SiGe2Pb (P3m1): volume per atom against strain along [0001] under uniaxial stress

At which strain along [0001] under uniaxial stress does the volume per atom of SiGe2Pb (P3m1) reach 26.17 Å³, within 0.03 Å³? Calculations with r2SCAN in the unnamed plane-wave code answer this. Calculations can be done for -2.25, -1.5, -0.75 and 0 % and for no other setting.

The search begins with a run at 0 %, which gives 26.23 Å³.

So far the result is too high. Since stretching a crystal usually gives it more volume, the next run uses −0.75 %. The result is 26.10 Å³.

Neither −0.75 % nor 0 % gives a result within the tolerance. Their results lie on either side of 26.17 Å³. Of the two, 0 % comes closer, with 26.23 Å³. A straight line through both results meets the target at about −0.35 %.